Search for the biaxial strain in the (001) plane that gives ZrO2 (P4_2/nmc) a target minimum direct gap

The biaxial strain in the (001) plane is to be found at which ZrO2 (P4_2/nmc) has a minimum direct gap of 4.328 eV, within 0.040 eV. Calculations are done with PBE in the unnamed plane-wave code. Runs can be performed at the following settings only: -3, -1.5, 0, +1.5 and +3 %.

At -1.5 %, the first result is 4.237 eV. The value is too low, and the direction to go is not yet clear. A second run at +1.5 % gives 3.885 eV. Wrong direction. The next run is made at -3 %, on the opposite side, and gives 4.343 eV. With 4.343 eV at -3 %, the target of 4.328 eV is reached. Total: three runs.

For reference, the runs are tabulated below in the order in which they were made.

```
strain (%)  minimum direct gap (eV)
-1.5                          4.237
1.5                           3.885
-3                            4.343
```